## Using biaxial strain in the (001) plane to adjust the density of KNi2Se2 (I4/mmm)

The goal is a density of 5.467 g/cm³ for KNi2Se2 (I4/mmm), with a tolerance of 0.006 g/cm³. We vary the biaxial strain in the (001) plane and calculate each case with PBEsol in the unnamed plane-wave code. Runs can only be made at -2, -1, 0, +1 and +2 %.

We start at 0 %. The result is 5.440 g/cm³. Here the result is too low. Since stretching a crystal usually lowers its density, we can tell where to look rather than guess. The next run uses -2 %, and it yields 5.497 g/cm³. Following the straight line through the last two runs leads to about -0.9 %. So the next run is at -1 %, which yields 5.468 g/cm³. This meets the target of 5.467 g/cm³ within the tolerance. The search took three runs.